This search looks among 12 gallium-doped crystals for a substitution energy of 3.303 eV within 0.050 eV. Candidates are taken one by one, and each is calculated with r2SCAN in VASP.

The following table collects the change in volume per atom of the candidates, as obtained in earlier calculations.

```json
[
  {"candidate": "MgZnCdO3", "crystal structure": "P2_1/m", "defect": "Ga-doped, cell of 24 atoms", "change in volume (%)": -0.4},
  {"candidate": "YAl3", "crystal structure": "P6_3/mmc", "defect": "Ga-doped, cell of 24 atoms", "change in volume (%)": -0.2},
  {"candidate": "PdIrGe", "crystal structure": "P4/nmm", "defect": "Ga-doped, cell of 24 atoms", "change in volume (%)": 0.0},
  {"candidate": "Al2CdSe4", "crystal structure": "I-4", "defect": "Ga-doped, cell of 35 atoms", "change in volume (%)": 0.0},
  {"candidate": "Si2GeC", "crystal structure": "Pmm2", "defect": "Ga-doped, cell of 32 atoms", "change in volume (%)": -0.6},
  {"candidate": "HgPt3", "crystal structure": "Cu3Au type", "defect": "Ga-doped, cell of 32 atoms", "change in volume (%)": -1.0},
  {"candidate": "Si5Ge7", "crystal structure": "P3m1", "defect": "Ga-doped, cell of 36 atoms", "change in volume (%)": 0.3},
  {"candidate": "Na2MgC2O6", "crystal structure": "R-3", "defect": "Ga-doped, cell of 44 atoms", "change in volume (%)": 3.9},
  {"candidate": "GeC", "crystal structure": "zinc blende", "defect": "Ga-doped, cell of 32 atoms", "change in volume (%)": 0.3},
  {"candidate": "CaAl2", "crystal structure": "cubic Laves", "defect": "Ga-doped, cell of 24 atoms", "change in volume (%)": -0.3},
  {"candidate": "Ti3Co3SiGe2", "crystal structure": "P-6", "defect": "Ga-doped, cell of 27 atoms", "change in volume (%)": 0.1},
  {"candidate": "Mo3Si", "crystal structure": "Pm-3n", "defect": "Ga-doped, cell of 32 atoms", "change in volume (%)": 0.4}
]
```

We can use a trend from earlier results for gallium-doped crystals: those with a larger change in volume per atom mostly show a higher substitution energy.

1. Ga-doped Si2GeC is the first candidate. Its result is 0.288 eV.
2. The result lies below the target, so we pick Ga-doped Na2MgC2O6, whose change in volume per atom of 3.9 % is larger. Its result is 3.268 eV.

With this result inside the tolerance, the search stops here, after two runs.